Our task is to find, among 11 crystals of three elements, a crystal with a minimum direct gap of 1.34 eV, within 0.10 eV. Each candidate gets its own r2SCAN calculation in VASP 6.6.1. We don't relax the structures in these runs. That step uses PBEsol, a different method, and happens first. For each candidate, the mean atomic mass is already known. Here it is:

| candidate | mean atomic mass (u) |
|---|---|
| TiSi3O8 (P3m1) | 22 |
| LiTaO3 (cubic perovskite) | 47 |
| MgSiSb2 (Pna2_1) | 74 |
| CrIn6O12 (R-3) | 49 |
| B4Sb3P (P-43m) | 55 |
| Sr2SO (P4/mmm) | 56 |
| InPO4 (I4_1/amd) | 35 |
| LaScO3 (Pnma) | 46 |
| Ca2OsH6 (Fm-3m) | 31 |
| TaNbO5 (P2_1/m) | 51 |
| Ge2SiN4 (P2_1/m) | 33 |

For crystals of three elements, earlier results tell us something useful: when the mean atomic mass is higher, the minimum direct gap is mostly smaller. So we let the mean atomic mass steer the search.

1. We try LaScO3 first and find 4.56 eV.
2. That is too high, so we pick a crystal with a higher mean atomic mass: MgSiSb2, at 74 u, which gives 1.28 eV.

That is the one we want, so we stop the search after two runs.